Using PBEsol in VASP, we calculate the effective hole mass of one candidate at a time, looking among 11 crystals of 5 elements for one that gives 0.6 mₑ within 0.1 mₑ. From earlier calculations, we already know the band gap of each candidate. They are listed here.

| candidate | structure | band gap (eV) |
|---|---|---|
| Ba3Al3Si2GeH3 | R3 | 0.65 |
| TaInBiSbO8 | Cm | 2.09 |
| Y2Bi3SbBr2O8 | I4mm | 0.92 |
| K2SnPbIBr5 | Pmmm | 0.57 |
| NaTiSnBiO6 | R3 | 2.28 |
| AlCdAgHgTe4 | I-4 | 0.49 |
| Al4GaInAs2P4 | C2 | 1.33 |
| Na3Al2AgB2S8 | C2 | 2.46 |
| RbKY2Cd2As4 | Cm | 0.72 |
| Zn2Ag4Si2S5O3 | P1 | 0.93 |
| K2BaMgP2O8 | P-3m1 | 5.41 |

When we look at earlier results for crystals of 5 elements, a larger band gap tends to go with a larger effective hole mass. That gives us a sensible way to choose.

Our first calculation is for AlCdAgHgTe4, with a result of 0.2 mₑ. We are below the target, so we go to Al4GaInAs2P4, whose band gap of 1.33 eV is larger. This gives 0.3 mₑ. Too low. The next candidate should have a larger band gap, so we take TaInBiSbO8, at 2.09 eV, and get 2.3 mₑ. The search is now finished, and it has not found the crystal we were after. From the rule behind the search and the values computed so far, the band gap should fall between 1.33 eV and 2.09 eV. Checking the remaining candidates shows that none of them is in this range. The nearest result came from Al4GaInAs2P4, at 0.3 mₑ.